**Finding the strain along [001] under uniaxial stress at which W3MoO12 (P4) reaches a chosen transverse strain**

Using SIESTA with PBE, several runs were made to find the strain along [001] under uniaxial stress at which W3MoO12 (P4) has a transverse strain of −0.224 %, allowing a difference of 0.030 %. Only a fixed set of settings is available for the runs, namely -2, -1, +1 and +2 %.

The value at +1 %, the first setting tried, is −0.173 %.

At this stage the value is too high. Since a crystal that is stretched in one direction usually shrinks across it, the search moved to +2 %, and the calculation there gave −0.314 %. The target of −0.224 % lies between the results for +1 % and +2 %, which are neighbouring settings, but neither result is within the tolerance. The closest is +1 %, with −0.173 %. A straight line between the two results reaches the target at about +1.4 %.